Determination of the biaxial strain in the (10-10) plane that gives Al5Rh2 (P6_3/mmc) a specified density

The question considered here is the biaxial strain in the (10-10) plane at which Al5Rh2 (P6_3/mmc) attains a density of 5.322 g/cm³, with a tolerance of 0.007 g/cm³. Calculations with PET-MAD-S 1.6, carried out in UPET 0.3.1, are used to answer it. Calculations are available only at 0, +0.5, +1 and +1.5 %.

At +0.5 %, the starting point, the calculation gives 5.309 g/cm³. The value obtained so far is too low. Since stretching a crystal usually lowers its density, the next setting is 0 %, which gives 5.342 g/cm³. Between the neighbouring settings 0 % and +0.5 % the result passes through 5.322 g/cm³, but neither setting gives a value within the tolerance. The closest result, 5.309 g/cm³, belongs to +0.5 %. A linear estimate places the target at about +0.30 %.